# Finding the biaxial strain in the (100) plane at which BeCl2 (Ibam) reaches a target volume per atom

Goal: find the biaxial strain in the (100) plane that gives BeCl2 (Ibam) a volume per atom of 21.87 Å³, to within 0.05 Å³. Method: r2SCAN+D3(BJ) in VASP 6.6.1. Only -2, -1, 0, +1 and +2 % can be used as settings.

At 0 %, the first run gives 21.59 Å³. The current result is too low. We know that stretching a crystal usually gives it more volume. So we move to +2 %. The result there is 22.13 Å³.

Draw a straight line through the last two points. It hits the target near +1.0 %. The next run is at +1 % and gives 21.86 Å³. That is close enough to 21.87 Å³. We stop here.